The task is to find, among 16 crystals that contain tungsten, one with a formation energy of -0.604 eV/atom, give or take 0.030 eV/atom. Candidates are calculated one by one with PBE+D3(BJ) in GPAW 26.7.0. The volume per atom of every candidate is known from earlier calculations and is listed here.

\begin{tabular}{lrr}
\hline
candidate & structure & volume per atom (Å³) \\
\hline
W3MoTe4Se4 & Cm & 21.9 \\
WMo3Te7Se & Pm & 23.6 \\
W2Sn2Se7S & Pm & 24.9 \\
VWMo2S8 & P-6m2 & 17.1 \\
HfW2S6 & P3m1 & 18.4 \\
TaW3S8 & Pmm2 & 17.7 \\
WSnSe2S2 & P3m1 & 20.7 \\
Ti2WMoS8 & Pmm2 & 17.7 \\
HfW3S8 & P-6m2 & 18.3 \\
W2TeSe3 & P2\_1/m & 21.0 \\
TaNbW2SeS7 & Pm & 18.3 \\
W3MoSe8 & P-6m2 & 19.8 \\
WS3 & ReO3 type & 25.1 \\
Nb2VWS8 & P3m1 & 17.9 \\
VWTe2S2 & P-6m2 & 20.1 \\
TiWSe4 & P-6m2 & 20.4 \\
\hline
\end{tabular}

Previous results for crystals that contain tungsten suggest a useful rule: where the volume per atom is larger, the formation energy is mostly higher too. The search makes use of this. The search opens with W3MoTe4Se4, and the result is -0.339 eV/atom. Too high, so we turn to a smaller volume per atom, choosing W3MoSe8 (19.8 Å³), which gives -0.593 eV/atom. That settles it: this is the crystal that meets the target of -0.604 eV/atom.